My aim in this section is to find the share of Zr replaced by V at which ZrWSi (P-62m) attains a volume per atom of 14.96 Å³, to within 0.10 Å³. The calculations were done with r2SCAN, using VASP 6.6.1. The available data are limited to the settings 0, 33.3, 66.7 and 100 %.

A first calculation at 0 % yields 16.76 Å³.

I began at one end of the range of settings, and the result there was too high. All remaining candidates lie on the opposite side, so the second run uses 33.3 %. It gives 15.87 Å³.

Drawing a straight line through the two most recent points, I expect the target at about 67 %. The nearest setting I can use is 66.7 %, giving 14.96 Å³.

The result falls within the tolerance, and three runs were enough to reach it.